This search went through 8 crystals that contain molybdenum to find one with a density of 9.14 g/cm³, within 0.10 g/cm³, with the density obtained for each candidate in turn from WC calculations in SIESTA 5.4.2.

The mean atomic mass of each candidate was already known and is listed below.

\begin{tabular}{lrr}
\hline
candidate & structure & mean atomic mass (u) \\
\hline
HfMoN2 & P-6 & 75.6 \\
MoB & Cmcm & 53.4 \\
MoN & P6\_3/mmc & 55.0 \\
W2MoSi6 & C222 & 70.2 \\
ZrMo2N3 & Immm & 54.2 \\
W3MoO12 & Pmmm & 52.5 \\
WMo & Cmmm & 139.9 \\
TaMo2N3 & P-62m & 69.1 \\
\hline
\end{tabular}

We used a trend seen in earlier results for crystals that contain molybdenum: a higher mean atomic mass mostly went with a higher density. The first candidate was ZrMo2N3, whose density came out at 8.46 g/cm³. That was too low, so a crystal with a higher mean atomic mass came next: MoN, whose mean atomic mass was 55.0 u. It gave 9.19 g/cm³. This crystal met the requirement, and no further candidates were checked.